This search covers 10 crystals that contain selenium. We seek a minimum direct gap of 1.633 eV within 0.020 eV. Each candidate is calculated in turn with PBE+D3 in GPAW 26.7.0.

Earlier calculations provide the following values of mean nearest-neighbour distance.

```
candidate          mean nearest-neighbour distance (Å)
ZnCdSeS (Pmm2)                                   2.429
SnSeS (P2/m)                                     2.642
Ga2SeS (P-3m1)                                   2.423
GaSe (P6_3mc)                                    2.470
Zn3CdSe2S2 (P3m1)                                2.410
InSe (P-6m2)                                     2.662
Zn2SeS (P-4m2)                                   2.370
In2SeS (P6_3mc)                                  2.599
Cd2SeS (P-4m2)                                   2.565
GaInSeS (R3m)                                    2.513
```

The choice follows a trend from earlier results for crystals that contain selenium: where the mean nearest-neighbour distance is larger, the minimum direct gap is mostly smaller.

The search begins with GaSe, which gives 0.734 eV.

Since the value is too low, we try Zn2SeS. Its mean nearest-neighbour distance of 2.370 Å is smaller. The result is 1.631 eV.

The result is close enough to 1.633 eV, so this is the crystal looked for.